**The ionisation energy across films with (11-20) faces: looking for a given value**

There are 13 films with (11-20) faces to choose from. The target is an ionisation energy of 6.11 eV, with a tolerance of 0.07 eV. The candidates are calculated one after another with PBE in GPAW. The next table shows one value per candidate. It is the mean nearest-neighbour distance, taken from earlier calculations.

```
candidate           crystal structure   film  mean nearest-neighbour distance (Å)
ZnGeN2(11-20)                     R3m  8.1 Å                                1.873
Ga2BiAs(11-20)                   P3m1  6.5 Å                                2.559
Ca2TeSe(11-20)                   R-3m  6.5 Å                                2.999
SnPbTe3(11-20)                    R3m  8.7 Å                                2.914
SrZn2As2(11-20)                 P-3m1  4.3 Å                                2.598
CdSnTe2(11-20)                   R-3m  4.5 Å                                2.846
AlInS3(11-20)                     R3c  6.4 Å                                2.348
GaIn2SbAs2(11-20)                P3m1  6.6 Å                                2.608
Al3Ga2SbAs4(11-20)                R3m  6.2 Å                                2.498
CaGa2GeTe(11-20)               P6_3mc  8.5 Å                                2.689
AlGa2Sb2As(11-20)                P3m1  4.3 Å                                2.544
LiInTe2(11-20)                   P3m1  4.6 Å                                2.706
PtTeSe(11-20)                    P3m1  3.9 Å                                2.522
```

The choice of candidate follows earlier results. For films with (11-20) faces, the ionisation energy mostly falls as the mean nearest-neighbour distance rises.

1. For the first run, I chose Ca2TeSe(11-20). Its calculated ionisation energy is 4.04 eV.
2. The result falls short of the target. The next crystal needs a smaller mean nearest-neighbour distance. AlInS3(11-20) fits this with 2.348 Å. Its result is 6.14 eV.

The target of 6.11 eV is met within the tolerance. The search over crystals took two runs.